We sought the biaxial strain in the (0001) plane at which the lattice thermal conductivity at 300 K of SiO2 (P3_121) reaches 6.0 W/(m K), within 0.2 W/(m K). The lattice thermal conductivity at 300 K was calculated with PBEsol in VASP. Only -2.4, -1.2, 0, +1.2 and +2.4 % are available as settings for the runs.

Starting at 0 %, we obtain 5.1 W/(m K). Too low. The next run, at -2.4 %, shows which way to go: it gives 7.4 W/(m K). A straight line through the last two runs points to about -0.9 %. The run at -1.2 %, the nearest setting, gives 6.1 W/(m K). This is within the tolerance, and the search ends.